The task is to find the biaxial strain in the (100) plane that brings the volume per atom of Ga2Fe6C (P4/mmm) to 10.936 Å³, within 0.030 Å³. Each run is a calculation with PET-OMat-S in UPET 0.3.1. Only the settings -3.6, -2.4, -1.2 and 0 % can be computed. Values between them are not available.

A first calculation at 0 % yields 11.259 Å³. So far the result is too high. It is known that stretching a crystal usually gives it more volume. The search therefore moves to -2.4 %. The value there is 10.921 Å³. This lies within the tolerance of the target, so the search ends. If we interpolate between the runs, exactly 10.936 Å³ corresponds to about -2.29 %.